At which thickness of a hydrogen-capped film with (001) faces does the band gap of Si (diamond) reach 2.3 eV, within 0.1 eV? This is answered by calculations with r2SCAN in VASP 6.6.1. Structural relaxation preceded the calculations and was done with PBEsol. Calculations are available only at the following settings: 5.4, 6.8, 8.2 and 9.5 Å.

A first calculation at 8.2 Å gives 1.7 eV.

The value is below the target. Since a single point gives no direction, a second run follows at 9.5 Å. It gives 1.5 eV.

The last step went the wrong way. The next run is therefore on the other side, at 5.4 Å, and gives 2.3 eV.

This is within the tolerance, so the search ends.